At which biaxial strain in the (110) plane does the volume per atom of BaSrHf2O6 (Fm-3m) reach 14.30 Å³, within 0.03 Å³? Calculations with PBEsol in SIESTA are used to answer this. Calculations are available at -0.8, 0, +0.8 and +1.6 % and at no other settings.

The search opens with a run at 0 %, which gives 14.06 Å³. It is known that stretching a crystal usually gives it more volume. Given a value that is too low, the search turns to +1.6 %, where the result is 14.36 Å³. With the target between the values at 0 % and +1.6 %, the next setting is +0.8 %, lying between these two. The result is 14.21 Å³. Both +0.8 % and +1.6 %, adjacent in the list of settings, give results on opposite sides of the target of 14.30 Å³, and neither is close enough. The nearer is +1.6 %, with 14.36 Å³. Interpolating linearly between them gives about +1.28 %.